The aim is to find the strain along [001] under uniaxial stress at which the transverse strain of Si2GeO6 (C222) reaches -0.8 %, within 0.1 %. This is determined from rigid-ion Morse calculations in LAMMPS. The available settings are limited to -2, -1, +1 and +2 %.

The search begins at +1 %, which gives -0.4 %.

The next run uses +2 % and gives -0.8 %. It was chosen because the value so far is too high and a crystal that is stretched in one direction usually shrinks across it. With this result the target of -0.8 % is met within the tolerance, after two runs in total.